Target: a minimum direct gap of 2.890 eV for Li3BiS3 (R3c), within 0.030 eV. The setting varied is pressure, and the minimum direct gap is calculated with r2SCAN using the unnamed code. Only the following settings can be checked: 0, 5, 10, 15 and 20 GPa.

First, at 0 GPa: 3.150 eV. Run one was made at the end of the range and returned too high a value. That leaves settings on one side only. 5 GPa comes next and gives 3.082 eV. A straight line through the last two runs reaches the target at about 19.1 GPa. The nearest available setting is 20 GPa, which gives 2.608 eV. Drawing a straight line through the last two results puts the target near 11.1 GPa. At 10 GPa, the nearest setting available, the result is 2.898 eV. The result meets the target (2.890 eV) within tolerance. Search complete.